**Screening of crystals of space group I-42d for a target static permittivity**

From a set of 10 crystals of space group I-42d, a crystal with a static permittivity of 6.9, within 0.2, is to be found by successive PBEsol calculations with the unnamed code.

Below, the candidates are given with the band gap known from earlier calculations.

\begin{tabular}{lr}
\hline
candidate & band gap (eV) \\
\hline
Mg2TeSe & 2.25 \\
Zn2SeS & 1.62 \\
GeO2 & 3.75 \\
LiAlS2 & 3.37 \\
LiAlTe2 & 2.25 \\
LiInS2 & 2.17 \\
GeSe2 & 1.34 \\
SnS2 & 1.74 \\
GeS2 & 2.37 \\
CuPN2 & 1.76 \\
\hline
\end{tabular}

For crystals of space group I-42d, it is known from earlier results that the static permittivity is mostly lower where the band gap is larger. This relation is applied when candidates are chosen.

Calculation of the first candidate, LiAlTe2, gives 8.4.

A larger band gap is sought next because the value is too high, and GeS2, with a band gap of 2.37 eV, gives 9.2.

For GeS2, the deviation from the target increases rather than decreases, which shows that the band gap is not all that matters. The search proceeds. As the result is too high, LiAlS2 is calculated next, its band gap of 3.37 eV being larger. It yields 6.9.

This result is within the tolerance, so this crystal was identified as the one sought.